# Mean nearest-neighbour distance of Cd2Bi (P6_3/mmc) as a function of pressure

We search for the pressure that brings the mean nearest-neighbour distance of Cd2Bi (P6_3/mmc) to 3.085 Å within 0.003 Å, using PBE in Quantum ESPRESSO. We can run calculations only at 0, 1.5, 3 and 6 GPa.

A first calculation at 0 GPa returns 3.106 Å. The current result is too high, and pressure usually brings the atoms closer together. The search therefore tries 1.5 GPa next and obtains 3.087 Å. That result meets the tolerance, and the search ends after two runs.